Screening crystals of space group P6/mmm for a chosen density

The aim was to find, among 13 crystals of space group P6/mmm, one whose density is 4.38 g/cm³ to within 0.40 g/cm³. I used r2SCAN in the unnamed code and calculated one candidate at a time.

The table below gives the known mean atomic mass of every candidate.

| candidate | mean atomic mass (u) |
|---|---|
| TaC2 | 68.32 |
| In2Ni3Sn | 87.40 |
| KAs4IO6 | 46.81 |
| InFe | 85.33 |
| LaHg2 | 180.03 |
| MnB2 | 25.52 |
| YH2F | 27.48 |
| BaSn5 | 121.81 |
| ScC2 | 22.99 |
| Ta4Cu3 | 130.63 |
| LaRh3B2 | 78.21 |
| InNi3Sn2 | 88.05 |
| ScB2 | 22.19 |

Among crystals of space group P6/mmm, earlier results show that those with a higher mean atomic mass mostly have a higher density. I used this to guide the choice. I started with LaRh3B2, which gives 9.51 g/cm³. That is too high, so I turned next to a crystal with a lower mean atomic mass: ScB2, whose mean atomic mass is 22.19 u. It gives 3.67 g/cm³. A straight line through the last two results puts the target at a mean atomic mass of about 29.00 u. Of the remaining candidates, YH2F comes nearest, at 27.48 u. It gives 3.29 g/cm³. The result for YH2F moved away from the target, against the rule of thumb, so the mean atomic mass is not all that counts. I continue the search. Since the result is too low, the next candidate has a higher mean atomic mass. I chose KAs4IO6 (46.81 u), which gives 4.14 g/cm³. This is the crystal sought, with a value that matches 4.38 g/cm³ within the tolerance.